What pressure gives ZnIn2SnO6 (P-6m2) the volume per atom we are after

The question was at which pressure the volume per atom of ZnIn2SnO6 (P-6m2) reaches 13.29 Å³, to within 0.02 Å³. I've tried to answer it with PBE calculations in SIESTA 5.4.2. We can run at 0, 1.5, 3 and 4.5 GPa, but not at anything in between or beyond those.

A first calculation at 3 GPa came out at 13.16 Å³.

So far the value had come out too low. As pressure lowers the volume per atom, the sensible next step was 0 GPa, and that run gave 13.43 Å³.

A linear estimate from the last two points puts the target at roughly 1.6 GPa, so the next run was at 1.5 GPa, the closest available setting, giving 13.29 Å³.

That falls within the tolerance, so no further runs were needed.